Here we search among 8 crystals of two elements for one with a band gap of 3.606 eV, within 0.100 eV. Each candidate is calculated in turn with LDA in VASP 6.6.1. The geometries were not relaxed in this step, but earlier with HSE06. The table below lists the known mean atomic mass of each candidate.

| candidate | structure | mean atomic mass (u) |
|---|---|---|
| SrO2 | Cmcm | 39.87 |
| TlCl | rock salt | 119.91 |
| SrO2 | I4/mmm | 39.87 |
| In2S3 | R-3c | 65.16 |
| ZrO2 | P2_1/c | 41.07 |
| CaO2 | C2/c | 24.03 |
| CdSe | P6_222 | 95.69 |
| Ta2O5 | C2/c | 63.13 |

For crystals of two elements, earlier results suggest that the band gap is mostly smaller where the mean atomic mass is higher. We let this guide the search.

Our first choice is Ta2O5. Its band gap is 3.074 eV. The result is below the target, so we pick a crystal with a lower mean atomic mass. ZrO2, at 41.07 u, gives 3.616 eV. The value agrees with the target within the tolerance, and the search is complete after two runs.